### Finding a wanted band gap among crystals that contain aluminium

This section searches 10 crystals that contain aluminium for a crystal with a band gap of 0.285 eV, allowing a deviation of 0.070 eV. Calculations with RPBE in SIESTA 5.4.2 are carried out for one candidate after another. The following table summarizes the mean nearest-neighbour distance of the candidates, as obtained in earlier calculations.

| candidate | structure | mean nearest-neighbour distance (Å) |
|---|---|---|
| AlInP2 | R3m | 2.45 |
| Al6As5P | P31m | 2.46 |
| Al2SbP | P3m1 | 2.49 |
| LaAl4 | I4/mmm | 2.77 |
| ScAlCu2O4 | P-3m1 | 1.93 |
| Al5AgTe8 | F-43m | 2.76 |
| TiTaNbAl9 | Fmm2 | 2.72 |
| Sc3Al2N5 | C2/m | 2.10 |
| Al4NiPt | I422 | 2.58 |
| LiAlO2 | P4_12_12 | 1.84 |

The choice is guided by earlier results for crystals that contain aluminium, in which a larger mean nearest-neighbour distance was mostly accompanied by a smaller band gap. The first calculation is made for Al4NiPt and yields 0.000 eV. This is too low, so the next candidate should have a smaller mean nearest-neighbour distance: Al2SbP, with 2.49 Å. It gives 0.245 eV. Since this result is within the tolerance of the target value, the search among the candidates is complete.